A search among crystals of space group R3m for a given density

Among 12 crystals of space group R3m, we look for a density of 7.3 g/cm³, within 0.2 g/cm³, and run BLYP in SIESTA 5.4.2 on one candidate at a time. The following table lists the mean atomic mass, known beforehand for every candidate.

| candidate | mean atomic mass (u) |
|---|---|
| ScTaPd2Sn2 | 112.69 |
| ScTaPd2Pb2 | 142.19 |
| ZnPbSeS | 95.90 |
| ScTaPd2Ge2 | 97.33 |
| Be4CdS5 | 30.88 |
| SrHfNi2Sb2 | 104.50 |
| KNbO3 | 36.00 |
| TiAl2Cu | 41.34 |
| ScTaPd2Si2 | 82.49 |
| MgSiN2 | 20.10 |
| SrTiNi2Sb2 | 82.73 |
| K2TaNbO6 | 44.80 |

The choice follows a trend in earlier results for crystals of space group R3m: a higher mean atomic mass usually comes with a higher density.

ZnPbSeS comes first and gives 5.6 g/cm³. Since the value lies below the target, we choose a higher mean atomic mass and calculate ScTaPd2Sn2 (112.69 u), which gives 8.5 g/cm³. A linear estimate from the last two results suggests a mean atomic mass of about 105.74 u. Among those left, SrHfNi2Sb2 is closest with 104.50 u. Its result is 7.4 g/cm³. The search therefore ends with this crystal after three runs.